# The biaxial strain in the (0001) plane at which NbWTe2Se2 (P3m1) reaches a target in-plane stress

This entry records a search for the biaxial strain in the (0001) plane that brings the in-plane stress of NbWTe2Se2 (P3m1) to -2.84 GPa, with a tolerance of 0.50 GPa. Each run uses rev-vdW-DF2 in VASP. Calculations are available only at -3, -1.5, +1.5 and +3 %.

A first run at -3 % yields -5.47 GPa. At this stage the result is too low. It is known that more stretching needs more tensile stress, so the search moved to -1.5 %, which gave -2.69 GPa. That is close enough to the target of -2.84 GPa, and the search stops after two runs.